The aim here is to find the share of Zn replaced by Cd for which Zn4SeS3 (Cm) has a lattice parameter c of 6.957 Å, to within 0.030 Å. Calculations were carried out with VASP at the PBEsol level. Runs are available at 0, 25, 50, 75 and 100 % and at no other settings.

The first run, at 100 %, gives 7.228 Å.

Since the first run was made at an extreme setting and the value obtained was too high, the remaining settings all lie on one side. Of these, 75 % is the next, and it gives 7.098 Å.

A linear estimate based on the last two points places the target near 48 %. We therefore ran at 50 %, the closest setting available, and obtained 6.966 Å.

As this falls within the tolerance, the search stops, having taken three runs in total.

The table below lists all the calculations described above in the order in which they were carried out.

| share replaced (%) | c (Å) |
|---|---|
| 100 | 7.228 |
| 75 | 7.098 |
| 50 | 6.966 |